### A target transverse speed of sound among crystals that contain nitrogen

The search covers 11 crystals that contain nitrogen for a transverse speed of sound of 4.459 km/s, within 0.080 km/s. Each candidate is run separately with PET-MAD-S 1.6 in UPET.

Below, the mean atomic mass of each candidate, known in advance.

| candidate | structure | mean atomic mass (u) |
|---|---|---|
| Ti4AlSiN2 | P-6m2 | 34.3 |
| Al4GaN5 | R-3m | 24.8 |
| Sc6GaInN8 | Fmm2 | 35.4 |
| Al3GaPN3 | Cm | 28.0 |
| Si3Ge2SnN8 | Pm | 32.9 |
| HfNbCN | P-6m2 | 74.4 |
| ZrHfN2 | P-6m2 | 74.4 |
| Sc3AgN | Pm-3m | 51.3 |
| BeInN | P2_1/c | 45.9 |
| HfTiMo2N4 | P2/m | 59.3 |
| Ti4CN2 | I-4m2 | 33.1 |

Earlier results for crystals that contain nitrogen show that a higher mean atomic mass mostly goes with a lower transverse speed of sound, which guides the choice. BeInN comes first. Its transverse speed of sound is 2.787 km/s. To go up, the next choice is Al4GaN5, whose mean atomic mass of 24.8 u is lower. It gives 6.240 km/s. A straight line through the last two results puts the target at a mean atomic mass of about 35.7 u. Of those left, Sc6GaInN8 comes nearest (35.4 u) and gives 3.986 km/s. The linear estimate from the last two results is a mean atomic mass of about 33.2 u. The closest remaining candidate is Ti4CN2, at 33.1 u: 5.339 km/s. To come down, the next choice is Ti4AlSiN2, whose mean atomic mass of 34.3 u is higher. It gives 5.077 km/s. Search closed without a match. The results so far and the search rule place the wanted crystal at a mean atomic mass between 34.3 u and 35.4 u, but none of the untried candidates falls in that range. The closest result was that of Sc6GaInN8, at 3.986 km/s.